## Picking one of the crystals of space group R-3 by its maximum zone-centre phonon frequency without LO shift

Our task is to find a crystal. It should have a maximum zone-centre phonon frequency without LO shift of 279.24 cm⁻¹, within 20.00 cm⁻¹. The candidates are 11 crystals of space group R-3, and we calculate them one by one with PET-OMat-S+D3(BJ) in UPET 0.3.1. The next table shows one known value per candidate. It is the bulk modulus, taken from earlier calculations.

| candidate | bulk modulus (GPa) |
|---|---|
| LaScB2S6 | 67 |
| Al6MoO12 | 224 |
| YScB2S6 | 74 |
| Al6TeO12 | 219 |
| ZnSnS3 | 44 |
| Cu2GeCl6 | 20 |
| Na2MoSnO6 | 140 |
| HgSnS3 | 46 |
| Na2SnTeO6 | 140 |
| ScInB2S6 | 76 |
| LuScB2S6 | 75 |

Earlier results for crystals of space group R-3 show a trend. Those with a higher bulk modulus mostly have a higher maximum zone-centre phonon frequency without LO shift. We use this to guide our choice.

Our first choice is ZnSnS3. For it we obtain 353.86 cm⁻¹. The value lies above the target. The next candidate should have a lower bulk modulus. Cu2GeCl6 has 20 GPa, and it gives 291.97 cm⁻¹. This crystal is the one we wanted. The search ends after two runs.